## CdSnSeS (P4/mmm): setting the volume per atom by pressure

The task: find the pressure at which the volume per atom of CdSnSeS (P4/mmm) comes to 24.20 Å³, within 0.07 Å³. The runs use PBE in Quantum ESPRESSO 7.5. Only a limited set of settings is available. It consists of 0, 1, 2, 3 and 4 GPa.

Run one is at 3 GPa. It yields 23.05 Å³. We know that pressure lowers the volume per atom. The current value is too low. This points to 2 GPa as the next setting. The result is 23.39 Å³. A straight line through the last two runs reaches the target near -0.4 GPa. The closest available setting is 0 GPa. It gives 24.16 Å³. The result matches 24.20 Å³ within the tolerance. We stop here.